**Searching crystals that contain gallium for a target minimum direct gap**

In this example we had 13 crystals that contain gallium and wanted to find one with a minimum direct gap of 0.82 eV, within 0.10 eV. We calculated the minimum direct gap with PBEsol in VASP, one candidate at a time. The mean nearest-neighbour distance of each candidate was already known from earlier calculations. We listed these values in the table below.

\begin{tabular}{lrr}
\hline
candidate & structure & mean nearest-neighbour distance (Å) \\
\hline
YScGa2O6 & P-3m1 & 1.98 \\
Sc2GaInN4 & Pmm2 & 2.19 \\
ScGa2In3N6 & Cm & 2.02 \\
GaB2N3 & P3m1 & 1.59 \\
Al7GaN8 & Pm & 1.89 \\
Ga2O3 & Cmcm & 1.96 \\
Ga5P4N & Imm2 & 2.20 \\
Zn2AlGa2InO8 & Pm & 1.94 \\
Sr2TaGaN4 & P4mm & 2.08 \\
Zn2Al3GaO8 & Cm & 1.90 \\
GaSb2N3 & Cm & 1.99 \\
LiGaO2 & P4/mmm & 1.91 \\
Ga6SbAs2P3 & Cm & 2.39 \\
\hline
\end{tabular}

We used a trend seen in earlier results for crystals that contain gallium: those with a larger mean nearest-neighbour distance mostly had a smaller minimum direct gap. This guided which candidate we picked.

The first candidate was Ga5P4N, and its minimum direct gap came out as 0.28 eV. The result was below the target. We therefore picked ScGa2In3N6, with a smaller mean nearest-neighbour distance of 2.02 Å, and got 0.82 eV. This was the crystal we had been looking for, so the search stopped here.